This page tracks a search: what pressure brings the volume per atom of ReMoSe4 (P-6m2) to 19.40 Å³, to within 0.05 Å³? The calculations use PBE+D3(BJ) in VASP 6.6.1. The workflow accepts only 0, 1, 2 and 3 GPa as settings, so the answer has to come from this list.

The first run, at 3 GPa, gives 18.48 Å³. With the value too low, we turn to 2 GPa, because pressure lowers the volume per atom. This run gives 18.75 Å³. A straight line through the last two points meets the target at roughly -0.4 GPa. At 0 GPa, the nearest setting, we get 19.41 Å³. That is close enough to the target of 19.40 Å³, and the search ends.

The table below lists every run described above, in the order we made them.

| pressure (GPa) | volume per atom (Å³) |
|---|---|
| 3 | 18.48 |
| 2 | 18.75 |
| 0 | 19.41 |